Biaxial strain in the (0001) plane as a route to a target maximum zone-centre phonon frequency without LO shift in Si2GeSn (P3m1)

The biaxial strain in the (0001) plane is varied until the maximum zone-centre phonon frequency without LO shift of Si2GeSn (P3m1) comes to 366.90 cm⁻¹, within 1.00 cm⁻¹. The runs use PET-OMAD-S in UPET. Only -3, -1.5, 0, +1.5 and +3 % are possible as settings for the runs.

The first run, at -3 %, gives 387.36 cm⁻¹. An end setting was tried first, and the value it gave lies above the target. The remaining candidates are therefore all on one side. 0 % is next and yields 369.99 cm⁻¹. The value moved toward the target without reaching it. The next run is further along, at +3 %, and gives 360.60 cm⁻¹. By a linear estimate from the last two runs, the target lies at about +1.0 %. The next run uses the nearest setting, +1.5 %, and gives 366.81 cm⁻¹. This is within the tolerance, and the search ends after four runs.